**Finding the share of S replaced by Se that gives SnS2 (single layer) a chosen mean nearest-neighbour distance**

Our task is to find the share of S replaced by Se at which SnS2 (single layer) has a mean nearest-neighbour distance of 2.567 Å, within 0.004 Å. Calculations with LDA, run in the unnamed code, will answer it. We can carry out runs at 0, 12.5, 50, 75 and 100 % and at no other settings.

The first run, at 50 %, gives 2.600 Å.
This is too high, and a single run does not tell us which way to go. A second run at 0 % gives 2.553 Å.
A straight line through the last two runs reaches the target at about 15 %. The nearest setting available is 12.5 %, which gives 2.564 Å.
The run at 12.5 %, with 2.564 Å, meets the target, and we stop after three runs.

The table below lists all runs described above, in the order in which they were carried out.

| share replaced (%) | mean nearest-neighbour distance (Å) |
|---|---|
| 50 | 2.600 |
| 0 | 2.553 |
| 12.5 | 2.564 |